**A survey of crystals of space group P3m1 that contain sulfur for a prescribed maximum zone-centre phonon frequency without LO shift**

The aim here is to identify, among 11 crystals of space group P3m1 that contain sulfur, a crystal whose maximum zone-centre phonon frequency without LO shift equals 293.3 cm⁻¹ within 5.0 cm⁻¹. Candidates are calculated one after another with PBEsol in the unnamed plane-wave code. Previous calculations supply the following values of the bulk modulus for the candidates.

| candidate | bulk modulus (GPa) |
|---|---|
| Mg3TeSeS | 45 |
| AgGaS2 | 85 |
| Zn3Te2S | 56 |
| Cd4TeSe2S | 50 |
| Ge3TeSeS | 48 |
| Zn3Hg3Se2S4 | 63 |
| Hg4TeSe2S | 49 |
| Cd2HgS3 | 61 |
| Zn3TeSeS | 62 |
| Zn4TeSe2S | 62 |
| Zn5HgTe5S | 50 |

For crystals of space group P3m1 that contain sulfur, earlier results suggest that a higher bulk modulus usually accompanies a higher maximum zone-centre phonon frequency without LO shift, and the candidates are chosen with this in mind. For Hg4TeSe2S, the first candidate, the calculation yields 247.7 cm⁻¹. Being too low, this value points to a crystal with a higher bulk modulus. Cd2HgS3, with 61 GPa, is calculated next and gives 290.1 cm⁻¹. The result matches the target of 293.3 cm⁻¹, so this crystal is the one sought.